For TiNiO3 (R-3), we are looking for the strain along [1-100] under uniaxial stress that gives a volume per atom of 10.464 Å³ within 0.009 Å³. Each run is a PET-OMat-S calculation in UPET. The available settings are -2.4, -1.2, 0, +1.2 and +2.4 %, and nothing in between can be run.

Starting from 0 %, we get 10.373 Å³.

So far the result is too low. Since stretching a crystal usually gives it more volume, we moved to +2.4 % next, and that gave 10.459 Å³.

With that inside the tolerance, we can stop. The search used two runs altogether.